To establish the biaxial strain in its plane that gives HfSiTe (single layer) a work function of 5.040 eV, within 0.005 eV, a series of optB88-vdW calculations is run in CP2K. Calculations are available only at 0, +0.5, +1 and +2 %.

The first run, at +0.5 %, gives 5.013 eV. This is below the target. As a single run does not show which direction to take, a second run is made at +1 %. It gives 5.039 eV. This lies within the tolerance, and no further runs are required.